Calculations with vdW-DF-cx in VASP determine at which biaxial strain in its plane the minimum direct gap of Mo2SeS3 (single layer) reaches 1.674 eV within 0.010 eV. Runs exist for 0, +0.5, +1 and +2 % and for no other setting.

A first run at 0 % gives 1.714 eV. The first run used an extreme setting and gave a value above the target, so only settings on one side remain. The next is +0.5 %, which gives 1.674 eV. The target of 1.674 eV is thus met within tolerance, after two runs.